## Finding the biaxial strain in its plane that gives W2SeS3 (single layer) the wanted mean nearest-neighbour distance

The goal is a mean nearest-neighbour distance of 2.440 Å, within 0.001 Å, for W2SeS3 (single layer). The setting to adjust is the biaxial strain in its plane, and each run uses PBE in CP2K 2026.2. You may choose from 0, +0.75, +1.5 and +3 %, and no other settings are possible.

The search begins at 0 %, which gives 2.435 Å.

So far the result is too low, and it is known that stretching a crystal usually moves its atoms apart. The search therefore continues with +1.5 % and obtains 2.445 Å.

From a linear estimate based on the last two runs, the target lies near +0.75 %. The closest setting we can use is +0.75 %, giving 2.440 Å.

The target of 2.440 Å is now met within the tolerance, and the search is complete.

All the runs from this section are collected in the following table, in the order they were carried out.

```
strain (%)  mean nearest-neighbour distance (Å)
0                                         2.435
1.5                                       2.445
0.75                                      2.440
```